The aim is to find the pressure at which the minimum direct gap of Na3InF6 (Fm-3m) comes to 5.39 eV, within 0.03 eV. Calculations with PBEsol in Quantum ESPRESSO 7.5 are used for this. Only the settings 0, 5, 10 and 20 GPa are available for runs.

Starting at 0 GPa, the result is 4.85 eV. The first value, obtained at the extreme setting, falls short of the target. Only one side is left open, and the next run, with 5 GPa, gives 5.07 eV.

The last two runs, joined by a straight line, point to about 12.3 GPa. At 10 GPa, the nearest setting available, the result is 5.20 eV. By a linear estimate from the last two runs, the target lies near 17.3 GPa. The closest available setting, 20 GPa, gives 5.38 eV. This is within the tolerance, and the search ends here.

A summary of the runs, in the sequence in which they were made, is given below.

| pressure (GPa) | minimum direct gap (eV) |
|---|---|
| 0 | 4.85 |
| 5 | 5.07 |
| 10 | 5.20 |
| 20 | 5.38 |